# Screening crystals that contain thallium for a target density of states near the Fermi level

One of 9 crystals that contain thallium is wanted whose density of states near the Fermi level is 0.567 states/eV per atom within 0.010 states/eV per atom. The density of states near the Fermi level comes from AM05 runs in SIESTA, one crystal per run. For every candidate, the mean nearest-neighbour distance is already available from previous calculations and is listed below.

| candidate | mean nearest-neighbour distance (Å) |
|---|---|
| CaTl2Sn (P4/mmm) | 3.3489 |
| Li4Tl2CS (R-3m) | 2.5028 |
| Sr2TlAgO4 (P4/mmm) | 2.2349 |
| Tl4MoS4 (P-43m) | 2.6899 |
| Li4Tl2SeC (R-3m) | 2.5845 |
| Sc2Tl (P6_3/mmc) | 2.9711 |
| SrTl (CsCl type) | 3.5099 |
| LiTl (Fd-3m) | 3.0606 |
| YTlAu2 (Heusler) | 3.0081 |

Earlier results for crystals that contain thallium show that those with a larger mean nearest-neighbour distance mostly have a higher density of states near the Fermi level. This guides the choice of candidates. The first candidate is YTlAu2, with a density of states near the Fermi level of 0.410 states/eV per atom. Too low, so next comes a crystal with a larger mean nearest-neighbour distance: LiTl, at 3.0606 Å. It gives 0.353 states/eV per atom. The result for LiTl moved away from the target, against the rule of thumb, so the mean nearest-neighbour distance is not all that matters. Since that is too low, CaTl2Sn, with a larger mean nearest-neighbour distance of 3.3489 Å, is next. Result: 0.516 states/eV per atom. The linear estimate is a mean nearest-neighbour distance of about 3.4391 Å. Of the remaining candidates, SrTl comes closest with 3.5099 Å, and it gives 0.564 states/eV per atom. That is the crystal sought. Search complete after four runs.